For NbWMoS6 (Cm), the biaxial strain in the (010) plane is sought at which the volume per atom comes to 18.48 Å³ (within 0.09 Å³). Calculations with PBE+D3(BJ) in VASP 6.6.1 were used for this. Apart from -3, -1.5, 0, +1.5 and +3 %, no settings are accessible to the runs.

A first calculation was made at +1.5 %, giving 17.95 Å³.
The value so far is too low. Since stretching a crystal usually gives it more volume, the next run uses +3 %, which gives 18.43 Å³.
The run at +3 % gives 18.43 Å³, which is within the tolerance. The search is therefore complete after two runs.